## Matching a target minimum direct gap within crystals of space group Cm

Question: which of the 12 crystals of space group Cm reaches a minimum direct gap of 2.730 eV, within 0.100 eV? It is answered by calculating one candidate at a time with LDA in GPAW.

Already available for every candidate is its mean atomic mass:

| candidate | mean atomic mass (u) |
|---|---|
| Cd6TeSe2S3 | 88.02 |
| ZnCd3Te4 | 114.13 |
| ZnCd3Se4 | 89.81 |
| Zn3CdSe4 | 78.05 |
| TiZnWO6 | 43.68 |
| LaYO3 | 55.16 |
| ZrTi2GeO8 | 32.30 |
| Al2In2As3P | 67.42 |
| ZnCd3S4 | 66.36 |
| Bi5SbTe5Se4 | 141.37 |
| Cs2Hg2Sb2SeS5 | 95.82 |
| Al3GaSbAs3 | 62.15 |

For crystals of space group Cm, earlier results suggest that a higher mean atomic mass mostly comes with a smaller minimum direct gap. The candidates are picked with this in mind.

For Zn3CdSe4, the first candidate, the calculation gives 0.945 eV. To bring the value up, ZrTi2GeO8 is taken next, since its mean atomic mass is lower (32.30 u). The result is 2.682 eV. Here the crystal meets the target of 2.730 eV, and no further candidates need checking.